Which of 9 crystals of space group P31m has a formation energy of −0.91 eV/atom, within 0.03 eV/atom? Candidates are calculated one after another with PBEsol, run in VASP. Known volume per atom of the candidates, from previous calculations:

```
candidate      volume per atom (Å³)
ZrMoC                          14.0
GaIn2Cu3Se3S3                  21.8
HfTaN                          13.9
YSc3Ga3In2P9                   18.7
Al6Sb3As2P                     25.5
HfMoC                          13.7
Sr3Zn6Sb3AsP2                  23.5
Al2GaB3N6                       8.3
Ga5SbAs6                       24.2
```

The choice was guided by earlier results for crystals of space group P31m: where the volume per atom is larger, the formation energy is mostly higher as well.

Ga5SbAs6 is calculated first. Its formation energy comes out as −0.14 eV/atom. The value lies above the target. A smaller volume per atom is therefore sought, and Al2GaB3N6, at 8.3 Å³, gives −0.91 eV/atom. This crystal is the one sought, and the search ends.